We want to know at which thickness of a film with (0001) faces the mean nearest-neighbour distance of Na3Sb (P6_3/mmc) comes to 3.0706 Å, allowing 0.0030 Å either way. PET-OMat-S calculations in UPET 0.3.1 will tell us. You can only run the calculation at the following settings: 4.8, 9.5, 14.3 and 19.1 Å.

At 9.5 Å, the first calculation gives 3.1158 Å. The value lies above the target, and one run alone does not show the direction. So we also calculate at 19.1 Å and get 3.1287 Å. The last step went the wrong way, so the next run is on the other side, at 4.8 Å. It gives 3.0690 Å. This lies within the tolerance of the target, so no further runs are needed.